The aim here is to find the pressure at which TaAl3 (I4/mmm) attains a basal-plane product of resistivity and mean free path of 59.802 ×10⁻¹⁶ Ω m², to within 0.200 ×10⁻¹⁶ Ω m². The answer comes from calculations with PBEsol, run in VASP. Calculations are available only at the following settings: 0, 4, 8 and 16 GPa.

An initial run is made at 16 GPa, and it gives 60.545 ×10⁻¹⁶ Ω m². Since the first run already used an extreme setting and its result came out too high, there was no choice about the direction of the next step. That step was 8 GPa, with a result of 59.816 ×10⁻¹⁶ Ω m². With this result inside the tolerance, the search is complete after two runs.